# MgSnO3 (R3c): control of the volume per atom by variation of the strain along [0001] under uniaxial stress

Calculations with rigid-ion Morse, performed in LAMMPS, are used to find the strain along [0001] under uniaxial stress that brings the volume per atom of MgSnO3 (R3c) to 11.179 Å³ within 0.007 Å³. The set of settings for which runs are possible is limited to -3, -2, -1 and 0 %.

The initial run is performed at 0 % and gives 11.224 Å³. Because stretching a crystal usually gives it more volume, and the current value is too high, the search was moved to −2 %. There, 11.132 Å³ was obtained. Assuming a linear dependence between the last two points, the target would be reached at about −1.0 %. At −1 %, the nearest setting available, 11.177 Å³ is obtained. This result meets the target within the tolerance. The search was accordingly concluded, three runs having been made in all.

For reference, the full sequence of runs is provided in the table that follows.

| strain (%) | volume per atom (Å³) |
|---|---|
| 0 | 11.224 |
| −2 | 11.132 |
| −1 | 11.177 |